**Selecting crystals that contain hafnium by minimum direct gap**

The task is to identify which of 10 crystals that contain hafnium has a minimum direct gap within 0.200 eV of 0.912 eV, calculating the minimum direct gap with LAK in VASP for one candidate at a time. Values of formation energy from earlier calculations are available for all candidates and are shown in the following table.

```
candidate,formation energy (eV/atom)
Hf3SnO8 (C222),-3.4474
HfTiS4 (I-4m2),-1.5361
HfGeO4 (R-3m),-2.4480
HfTi2Pb3O9 (P4mm),-2.7582
HfSi2GeO8 (Immm),-2.7214
HfGe2Sn (R3m),0.2376
Ca2ZrHfO6 (Fm-3m),-3.5219
ZrHf3O8 (C222),-3.9142
ZrHfSn2O6 (P4/mmm),-2.6279
HfTiSn2O8 (C2/m),-2.8284
```

Earlier results for crystals that contain hafnium show that those with a higher formation energy mostly have a smaller minimum direct gap. This guides the choice of candidates. For Hf3SnO8, the first candidate, the minimum direct gap comes out at 4.882 eV. Above target, so the search moves to HfGe2Sn, with a higher formation energy (0.2376 eV/atom), and obtains 0.880 eV. This value matches the target of 0.912 eV within the tolerance, so the search ends with this crystal.